I want to find which of 14 crystals of two elements has a minimum direct gap of 5.9 eV, within 0.3 eV. I calculate the minimum direct gap one candidate at a time with TASK in VASP. I used structures relaxed with r2SCAN as input for these calculations. The candidates and their mean atomic masses, which are already known:

| candidate | structure | mean atomic mass (u) |
|---|---|---|
| SiGe | P-6m2 | 50.36 |
| Ga2O3 | C2/m | 37.49 |
| CaF2 | fluorite | 26.02 |
| SiO2 | Fd-3m | 20.03 |
| MgO | zinc blende | 20.15 |
| InN | wurtzite | 64.41 |
| TiO2 | Pbcn | 26.62 |
| ZrS2 | Fd-3m | 51.78 |
| SiO2 | P3_221 | 20.03 |
| HfO2 | I4_1/amd | 70.16 |
| GaN | wurtzite | 41.87 |
| InAs | wurtzite | 94.87 |
| Mg2Ge | antifluorite | 40.41 |
| ZrO2 | P2_1/c | 41.07 |

In earlier results for crystals of two elements, the mean atomic mass and the minimum direct gap mostly move in opposite directions, with a higher mean atomic mass usually meaning a smaller minimum direct gap. This guides my choice. For SiO2 (P3_221), the first candidate, I get 9.1 eV. Too high, so I move to a higher mean atomic mass and pick GaN (41.87 u). The result is 3.0 eV. Drawing a straight line through the two most recent results, the target corresponds to a mean atomic mass of roughly 31.49 u. Of the candidates left, TiO2 (26.62 u) is nearest, and its result is 3.5 eV. To bring the value up I go to a lower mean atomic mass: MgO at 20.15 u gives 6.0 eV. This is the crystal I was looking for.